The question is at which thickness of a film with (100) faces the mean nearest-neighbour distance of Y2Sc2InN5 (C2/m) reaches 2.162 Å, within 0.007 Å. I answered it with PBEsol calculations in Quantum ESPRESSO. The available settings for runs are 4.8, 9.5, 14.3 and 19.1 Å, and no others.

Run one, at 4.8 Å: 2.047 Å. With the first run at the limit of the range giving a value that was too low, every remaining setting lies on one side of it. Next in line was 9.5 Å, which gave 2.110 Å. The value moved toward the target but did not reach it. At 19.1 Å, further along, it is 2.190 Å. With the target between the results at 9.5 Å and 19.1 Å, the next setting is 14.3 Å, giving 2.162 Å. That is within the tolerance of the target, so the search ends here.